We search 11 crystals of space group Cm for a bulk modulus of 47 GPa, within 2 GPa, calculating one candidate after another with PET-MAD-S 1.6+D3(BJ) as implemented in UPET. For reference, the following table lists the mean nearest-neighbour distance of each candidate, taken from earlier calculations.

```json
[
  {"candidate": "GaInSb2", "mean nearest-neighbour distance (Å)": 2.696},
  {"candidate": "Al4In3As2P5", "mean nearest-neighbour distance (Å)": 2.418},
  {"candidate": "Bi2Sb2Se3S3", "mean nearest-neighbour distance (Å)": 2.789},
  {"candidate": "TiPt2Se4S2", "mean nearest-neighbour distance (Å)": 2.438},
  {"candidate": "Bi4Te3S3", "mean nearest-neighbour distance (Å)": 2.916},
  {"candidate": "Bi4TeSe3S2", "mean nearest-neighbour distance (Å)": 2.886},
  {"candidate": "W3Se2S4", "mean nearest-neighbour distance (Å)": 2.430},
  {"candidate": "Mg3CdSe2S2", "mean nearest-neighbour distance (Å)": 2.480},
  {"candidate": "InB5PN5", "mean nearest-neighbour distance (Å)": 1.543},
  {"candidate": "AlB5PN5", "mean nearest-neighbour distance (Å)": 1.515},
  {"candidate": "GaB5PN5", "mean nearest-neighbour distance (Å)": 1.517}
]
```

The choice is guided by earlier results for crystals of space group Cm: those whose mean nearest-neighbour distance is larger mostly have a bulk modulus that is lower.

Our first calculation, for Bi4TeSe3S2, yields 35 GPa.

The value falls short, so we move to Mg3CdSe2S2, with a smaller mean nearest-neighbour distance of 2.480 Å, and obtain 55 GPa.

A straight line through the last two results puts the target at a mean nearest-neighbour distance of about 2.642 Å. Of the remaining candidates, GaInSb2 (2.696 Å) comes closest, and it gives 46 GPa.

That settles it: this is the crystal the search set out to find.